Which of 14 films with (110) faces has an electron affinity of 2.819 eV, within 0.100 eV? To find out, the electron affinity was calculated for one candidate after another with PBEsol in GPAW. The following table shows the band gap of each candidate, which was obtained in earlier calculations.

| candidate | crystal structure | film | band gap (eV) |
|---|---|---|---|
| LiCl(110) | rock salt | 12.6 Å | 5.1 |
| CaCl2(110) | fluorite | 7.0 Å | 4.3 |
| AgI(110) | rock salt | 8.5 Å | 1.0 |
| Cs3I2Br(110) | P4/mmm | 12.5 Å | 3.6 |
| HgTe(110) | zinc blende | 4.6 Å | 1.3 |
| Cd3SeS2(110) | Cmc2_1 | 6.3 Å | 1.9 |
| BaS(110) | rock salt | 11.2 Å | 1.5 |
| MgS(110) | rock salt | 11.0 Å | 1.8 |
| CuInS2(110) | I-42d | 5.8 Å | 0.9 |
| NaBr(110) | rock salt | 4.2 Å | 4.0 |
| Na2ZnGeO4(110) | C222_1 | 10.9 Å | 2.7 |
| Cs2PtBr6(110) | Fm-3m | 7.5 Å | 1.6 |
| Sn2SeS(110) | – | 8 Å, S at the surface | 0.7 |
| MgSe(110) | zinc blende | 10.5 Å | 2.7 |

Earlier results for films with (110) faces show that those with a larger band gap mostly have a smaller electron affinity, and this was used to guide the choice of candidates. The search started with LiCl(110), giving an electron affinity of 1.497 eV. The result falls short of the target, so Cs3I2Br(110) was chosen for its smaller band gap (3.6 eV). It gives 1.438 eV. The rule of thumb does not work for Cs3I2Br(110), whose result moved away from the target. The band gap is evidently not the whole story, and the search goes on. Since the result is too low, I moved to Cd3SeS2(110), whose band gap is smaller at 1.9 eV, and this gives 4.063 eV. Since the result is too high, I moved to Na2ZnGeO4(110), whose band gap is larger at 2.7 eV, and this gives 2.817 eV. Na2ZnGeO4(110) meets the target with 2.817 eV, so the search ended after four runs.